The question is at which pressure the mean nearest-neighbour distance of Li2BiSbS4 (Pmma) comes to 2.688 Å to within 0.001 Å. It is answered by calculations with PBE in GPAW. Calculations can be carried out at the following settings only: 0, 0.5, 1 and 1.5 GPa.

Starting at 1.5 GPa, the calculation yields 2.672 Å. The current result is too low. It is known that pressure usually brings the atoms closer together, so the search moves to 0.5 GPa, where the value is 2.682 Å. Estimate (straight line through the last two runs): about -0.10 GPa. Next run at 0 GPa, nearest available. Result: 2.688 Å. The value is within the tolerance, which ends the search after three runs.

Each of the runs described is set out in the table that follows, in the order performed.

| pressure (GPa) | mean nearest-neighbour distance (Å) |
|---|---|
| 1.5 | 2.672 |
| 0.5 | 2.682 |
| 0 | 2.688 |